### Selection by ionisation energy among films that contain molybdenum

Among 8 films that contain molybdenum, one with an ionisation energy of 5.79 eV, within 0.10 eV, is sought. The ionisation energy is calculated for one candidate at a time at the PBEsol level with Quantum ESPRESSO. Values of the mean nearest-neighbour distance from earlier calculations are given below for all candidates.

| candidate | crystal structure | film | mean nearest-neighbour distance (Å) |
|---|---|---|---|
| WMoN2(11-20) | P3m1 | 5.8 Å | 1.9523 |
| Ca3Mo3S4O8(001) | – | 8 Å, S at the surface | 1.9662 |
| KMo3Te3(0001) | P6_3/m | 4.6 Å | 2.7592 |
| HfMoO5(100) | Pmn2_1 | 9.6 Å | 1.8587 |
| MoO2(001) | Fd-3m | 8.1 Å | 1.9435 |
| SrMoSnO6(11-20) | P312 | 5.3 Å | 1.9184 |
| MoPbO4(001) | I4_1/a | 12.0 Å | 1.8947 |
| Ca3Mo3Se4O8(001) | – | 8 Å, Se at the surface | 1.9939 |

For films that contain molybdenum, it is known from earlier results that the ionisation energy is mostly lower where the mean nearest-neighbour distance is larger. This relation is applied when candidates are chosen.

Calculation of the first candidate, KMo3Te3(0001), gives 4.52 eV. The result lies below the target, and the next candidate is therefore Ca3Mo3Se4O8(001), whose mean nearest-neighbour distance is smaller at 1.9939 Å. A value of 5.74 eV is obtained. This result is within the tolerance, so this crystal was identified as the one sought.